The question addressed here is at which pressure the maximum zone-centre phonon frequency without LO shift of NaI (rock salt) reaches 146.4 cm⁻¹, within 2.0 cm⁻¹, and calculations with UPET at the PET-OMAD-S level are used to answer it. Calculations are available only at 0, 0.5, 1, 1.5 and 2 GPa, so the answer has to be drawn from these settings.

Starting at 1 GPa, one obtains 130.9 cm⁻¹. Being too low, the value calls for a second run to find the direction, and at 1.5 GPa this yields 138.4 cm⁻¹. Linear estimation from the two most recent results places the target near 2.03 GPa. The closest setting on offer is 2 GPa, where the result is 145.6 cm⁻¹. The result is therefore close enough to the target, and the search concluded after three runs.